Target transverse speed of sound within crystals of 5 elements

Looking for a transverse speed of sound of 2.181 km/s within 0.070 km/s among 10 crystals of 5 elements, calculating one candidate at a time with PET-OMAD-S in UPET 0.3.1. For a start, here is the volume per atom of each candidate from earlier calculations.

| candidate | structure | volume per atom (Å³) |
|---|---|---|
| AlGaIn8As4P6 | P1 | 25.35 |
| Li2HgSnSe3S | Cm | 24.76 |
| Al4Ga4Sb6PN | I-42m | 24.79 |
| ZnCd3TeSe2S | Cm | 27.11 |
| AlIn3SbAsP2 | Cm | 26.83 |
| Na2CaYCuS4 | P-42m | 24.60 |
| Zr2WMoSi4Ge4 | Pmm2 | 15.41 |
| TaNbSbPS2 | Pm | 18.65 |
| Mg2ZnCdHg2Te6 | Pmn2_1 | 32.95 |
| Zr3HfSi4Se2S2 | I4mm | 17.18 |

The choice is guided by earlier results for crystals of 5 elements, where a larger volume per atom mostly came with a lower transverse speed of sound. First candidate: Mg2ZnCdHg2Te6, with a transverse speed of sound of 1.472 km/s. Too low, so we chose AlIn3SbAsP2, with a smaller volume per atom of 26.83 Å³. It gives 2.316 km/s. Going by a linear estimate, the target sits at a volume per atom of about 27.81 Å³. We ran ZnCd3TeSe2S (27.11 Å³), the closest left, and got 1.764 km/s. Stopping the search for now, with the target of 2.181 km/s not reached. Based on the rule behind the search and the results in hand, the crystal would need a volume per atom in the range 26.83 Å³ to 27.11 Å³, and none of the remaining candidates is in that range. The closest value came from AlIn3SbAsP2: 2.316 km/s.